I searched 10 crystals of space group P3m1 that contain sulfur for a band gap of 4.1 eV within 0.1 eV. The band gap of each candidate was computed individually with GLLB-SC in GPAW 26.7.0. Before these calculations, I relaxed the crystal structures with PBE.

The following table gives the known mean atomic mass for every candidate.

```json
[
  {"candidate": "CaZnCdS3", "mean atomic mass (u)": 52.34},
  {"candidate": "Ca3Se2S", "mean atomic mass (u)": 51.71},
  {"candidate": "ZnCd2S3", "mean atomic mass (u)": 64.40},
  {"candidate": "Zn4Te2SeS", "mean atomic mass (u)": 78.47},
  {"candidate": "Pb8Te3Se4S", "mean atomic mass (u)": 149.27},
  {"candidate": "Zn2Cd2SeS3", "mean atomic mass (u)": 66.34},
  {"candidate": "Zn2CdHgS4", "mean atomic mass (u)": 71.50},
  {"candidate": "Ca2Zn2SeS3", "mean atomic mass (u)": 48.26},
  {"candidate": "Cd6Se5S", "mean atomic mass (u)": 91.78},
  {"candidate": "Mg3CdS4", "mean atomic mass (u)": 39.20}
]
```

For crystals of space group P3m1 that contain sulfur, earlier results indicate that the band gap is mostly smaller where the mean atomic mass is higher. I chose the candidates accordingly. I began with Zn4Te2SeS, which gave 0.9 eV. The value was too low. Mg3CdS4 has a lower mean atomic mass (39.20 u) and gave 4.1 eV. Its value matches the target of 4.1 eV within the tolerance, so this is the crystal I was looking for.